We want the biaxial strain in the (0001) plane at which LiVF3 (R-3) has a density of 3.737 g/cm³. A tolerance of 0.004 g/cm³ is allowed. The runs use PBEsol in VASP 6.6.1. Runs are possible only at -1, -0.5, 0, +0.5 and +1 %.

At 0 %, the first run gives 3.761 g/cm³. The value so far is too high. Since stretching a crystal usually lowers its density, the next setting is +1 %. It gives 3.718 g/cm³. The last two runs define a straight line. It meets the target at roughly +0.56 %. At +0.5 %, the nearest setting, we get 3.739 g/cm³. The result lies within the tolerance, so the search is over.